Which of the films that contain antimony has the wanted surface energy?

Among 12 films that contain antimony, we want one whose surface energy is 1.5 J/m², within 0.1 J/m². The surface energy comes from LDA calculations in SIESTA, one crystal at a time. Earlier calculations give the mean nearest-neighbour distance of each candidate. The table lists them.

```
candidate,crystal structure,film,mean nearest-neighbour distance (Å)
NiSb(10-10),NiAs type,10.3 Å,2.5080
GeSnSb2(110),I-42d,5.7 Å,2.7377
InSb(110),zinc blende,11.4 Å,2.7977
GaInSb2(11-20),P3m1,4.4 Å,2.6394
K5Ba2Sb3(100),I4/mmm,11.6 Å,3.4079
GaSb(110),zinc blende,12.8 Å,2.6270
PdBiSb(010),P-1,10.9 Å,2.7440
CoSb2(001),P2_1/c,5.8 Å,2.4319
MnPtSb(110),half-Heusler,8.8 Å,2.5724
NiSb2(001),Pnnm,9.7 Å,2.4439
SbO2(100),C2/c,8.7 Å,2.0091
GaInBiSb(11-20),R3m,4.5 Å,2.6859
```

We use a trend from earlier results. In films that contain antimony, a larger mean nearest-neighbour distance usually comes with a lower surface energy.

For GaInSb2(11-20), the first candidate, the surface energy is 0.5 J/m². The result is too low, so we go to a smaller mean nearest-neighbour distance. The next candidate is SbO2(100) (mean nearest-neighbour distance 2.0091 Å). We get 1.5 J/m². The search ends here, after two runs. This is the crystal we looked for.